This section searches 8 crystals that contain scandium for a shear modulus of 46 GPa ± 6 GPa. Calculations use PET-OMAD-S in UPET, one candidate at a time.

Values of the mean nearest-neighbour distance, known from earlier calculations, are:

| candidate | structure | mean nearest-neighbour distance (Å) |
|---|---|---|
| Sc4InB2N7 | Cm | 1.85 |
| YScAl2N4 | R-3m | 2.16 |
| Sc3NbN4 | Pm-3m | 2.21 |
| LaScPb | I4/mmm | 3.17 |
| ScPtSb | half-Heusler | 2.73 |
| Sc3Al2InN6 | P-1 | 2.11 |
| ScAlBi2 | R-3m | 2.94 |
| ScTi2B6 | R-3m | 1.97 |

Earlier results for crystals that contain scandium show that those with a larger mean nearest-neighbour distance mostly have a lower shear modulus. This guides the choice of candidates.

For Sc3NbN4, the first candidate, the calculation gives 176 GPa.

Since the value is above the target, LaScPb is chosen for its larger mean nearest-neighbour distance (3.17 Å). Result: 20 GPa.

A straight line through the last two results puts the target at a mean nearest-neighbour distance of about 3.01 Å. Of the candidates left, ScAlBi2 comes nearest, at 2.94 Å, and it gives 22 GPa.

Too low. Next candidate with a smaller mean nearest-neighbour distance: ScPtSb (2.73 Å), result 53 GPa.

Status: no match. Expected mean nearest-neighbour distance range, from the results so far and the search rule: 2.73 Å to 2.94 Å. Untried candidates in that range: none. Closest result: ScPtSb, with 53 GPa.